Films with (11-20) faces: screening by work function

The aim is to find which of 13 films with (11-20) faces has a work function of 4.27 eV, within 0.02 eV. The work function is calculated for one candidate at a time with WC in SIESTA. The candidates and their mean nearest-neighbour distances, taken from earlier calculations, are as follows.

```json
[
  {"candidate": "ZnSnTeC(11-20)", "crystal structure": "R3m", "film": "5.7 Å", "mean nearest-neighbour distance (Å)": 2.112},
  {"candidate": "Al2NiAg(11-20)", "crystal structure": "R-3m", "film": "5.6 Å", "mean nearest-neighbour distance (Å)": 2.487},
  {"candidate": "MgZn2N2(11-20)", "crystal structure": "P-3m1", "film": "5.0 Å", "mean nearest-neighbour distance (Å)": 2.055},
  {"candidate": "MnBi(11-20)", "crystal structure": "NiAs type", "film": "8.4 Å", "mean nearest-neighbour distance (Å)": 2.805},
  {"candidate": "Bi(11-20)", "crystal structure": "R-3m", "film": "11.5 Å", "mean nearest-neighbour distance (Å)": 3.003},
  {"candidate": "NiAuPdSn(11-20)", "crystal structure": "P3m1", "film": "4.0 Å", "mean nearest-neighbour distance (Å)": 2.512},
  {"candidate": "NiRu(11-20)", "crystal structure": "R-3m", "film": "5.2 Å", "mean nearest-neighbour distance (Å)": 2.450},
  {"candidate": "MgGeSb2(11-20)", "crystal structure": "P3m1", "film": "6.6 Å", "mean nearest-neighbour distance (Å)": 2.681},
  {"candidate": "Si3C(11-20)", "crystal structure": "R3m", "film": "6.6 Å", "mean nearest-neighbour distance (Å)": 2.001},
  {"candidate": "Si2GeC(11-20)", "crystal structure": "P3m1", "film": "8.5 Å", "mean nearest-neighbour distance (Å)": 2.020},
  {"candidate": "BaAgAs(11-20)", "crystal structure": "P6_3/mmc", "film": "6.8 Å", "mean nearest-neighbour distance (Å)": 2.813},
  {"candidate": "GaInBi2(11-20)", "crystal structure": "R-3m", "film": "8.5 Å", "mean nearest-neighbour distance (Å)": 2.988},
  {"candidate": "CuBi(11-20)", "crystal structure": "NiAs type", "film": "11.1 Å", "mean nearest-neighbour distance (Å)": 2.665}
]
```

Previous results for films with (11-20) faces show mean nearest-neighbour distance and work function varying in opposite directions in most cases, those with a larger mean nearest-neighbour distance having a smaller work function. This was used to direct the search.

The first candidate is ZnSnTeC(11-20), with a calculated work function of 4.47 eV.

The value exceeds the target. The next candidate therefore has a larger mean nearest-neighbour distance: NiRu(11-20), at 2.450 Å, which gives 4.28 eV.

Its value lies within the tolerance, and it is thus the crystal sought.